The task is to find, among 9 crystals that contain iodine, one whose band gap equals 0.39 eV within 0.09 eV. Calculations with revPBE in FLEUR are done one candidate at a time. A prior relaxation with PBE provided the crystal structures.

We already know the mean atomic mass of all candidates. It is listed below.

```
candidate         structure  mean atomic mass (u)
LaI3                 P6_3/m                 129.9
MgVPI                P4/mmm                  58.3
AgI             zinc blende                 117.4
Cs2HfI6               Fm-3m                 134.0
In3I2Br               P-6m2                 113.0
TlI             zinc blende                 165.6
Cs2TeI6               Fm-3m                 128.3
CsTlI3     cubic perovskite                 143.6
Tl3I2Br               P-6m2                 157.8
```

The choice is guided by a trend. For crystals that contain iodine, those with a higher mean atomic mass mostly show a larger band gap. A first calculation, for Tl3I2Br, gives a band gap of 2.13 eV. The result lies above the target. We therefore turn to a crystal with a lower mean atomic mass: In3I2Br, at 113.0 u. Its value is 1.17 eV. This is too high. The next candidate should have a lower mean atomic mass. We take MgVPI, with a mean atomic mass of 58.3 u. It gives 0.00 eV. This search closes without a result after three runs. Its guiding rule and the values found so far point to a mean atomic mass above 58.3 u and below 113.0 u. No candidate left untried lies in that window. The best approach was 0.00 eV, for MgVPI.